We search 16 crystals of three elements for one with a band gap of 2.70 eV to within 0.10 eV, running PBEsol calculations in VASP one candidate at a time.

Here is the volume per atom of each candidate, as found in earlier calculations.

```
candidate         structure  volume per atom (Å³)
Tl2SnS4                C2/m                 23.91
GeSb4Te7              P-3m1                 30.53
NaVS3      cubic perovskite                 19.03
ZrPbI6                   C2                 42.84
HfSiO4             I4_1/amd                 10.68
Sn4SeS3                P2_1                 24.02
GaInP2                 Ima2                 22.67
Mg7ZnS8                  P1                 22.14
Al2GaN3                Immm                  8.66
KSi2Sb3               P-3m1                 26.35
MgZn3O4                  Cm                 11.84
Al3InN4                  Pm                 11.61
Ga2AsN                  R3m                 16.90
Mg2ZnO3               P-3m1                  9.46
Nb2BiN                 R-3m                 16.50
Ga4SbAs3              P-43m                 24.13
```

In earlier results for crystals of three elements, volume per atom and band gap mostly move in opposite directions: a larger volume per atom tends to mean a smaller band gap. The first candidate is Ga4SbAs3, with a band gap of 0.00 eV. That is too low, so the next candidate should have a smaller volume per atom: Al2GaN3, with 8.66 Å³. It gives 2.64 eV. With this result within the tolerance, we have found our crystal after two runs in total.